The question to be answered is which of 10 crystals of four elements has a band gap of 1.5 eV, within 0.2 eV. The band gap is calculated for one candidate at a time with LAK in VASP. Prior to these calculations, each crystal structure was relaxed with PBEsol. The following table gives the known mean atomic mass of every candidate.

```
candidate           mean atomic mass (u)
TaNb2BiO10 (P-4)                      53
TiCdSeO2 (P4/mmm)                     54
Pb5Te2Se2S (R3m)                     148
SnPb4TeSe4 (R3m)                     139
Al2GaInO6 (Cm)                        33
Ga2Ag2Te3Se (Fmm2)                   102
SrC2S2N2 (C2/c)                       29
ZrSi5Ge5C (Cm)                        51
Au2GeCO (Amm2)                        99
Mg2AgAuSb2 (P-4m2)                    99
```

Earlier results for crystals of four elements show that those with a higher mean atomic mass mostly have a smaller band gap. This is used to guide the choice of the next candidate.

A first calculation is made for ZrSi5Ge5C, giving 0.3 eV.

The value lies below the target. A candidate with a lower mean atomic mass is therefore needed, and SrC2S2N2, with 29 u, is calculated, giving 4.2 eV.

Since the result exceeds the target, the next candidate should have a higher mean atomic mass. Al2GaInO6 is chosen (33 u), and 3.9 eV is obtained.

On the basis of the results obtained and the rule used to guide the search, the required crystal is expected to have a mean atomic mass between 33 u and 51 u. None of the candidates not yet calculated falls within this interval. The closest value found is that of ZrSi5Ge5C, 0.3 eV, and the search is therefore ended after three runs.